Which biaxial strain in the (001) plane gives TaNbAs2 (Imm2) a volume per atom of 17.04 Å³? The tolerance is 0.02 Å³. Runs with PBEsol in VASP 6.6.1 settle this. Each run must use one of the settings -1, -0.5, 0, +0.5 and +1 %.

A first calculation at 0 % yields 17.12 Å³. The result up to now is too high. The relevant fact is that stretching a crystal usually gives it more volume. This points toward -0.5 %. At -0.5 % the value is 17.04 Å³. The tolerance is met. The search is complete after two runs.